**Si2N2O (Cmc2_1): reaching a target distance to the site's neighbours by varying the share of Si replaced by Bi**

This entry searches for the share of Si replaced by Bi at which Si2N2O (Cmc2_1) has a distance to the site's neighbours of 2.164 Å, within 0.004 Å. All runs use PBE in GPAW. Runs are available only at 0, 8.33, 12.5 and 25 %.

Run 1 at 25 % gives 2.212 Å. First run: extreme setting, value too high. Remaining settings lie on one side. Run at 12.5 % gives 2.173 Å. The last two runs, joined by a straight line, point to about 9.6 %. The closest available setting is 8.33 %, which gives 2.164 Å. This meets the target of 2.164 Å. No further runs.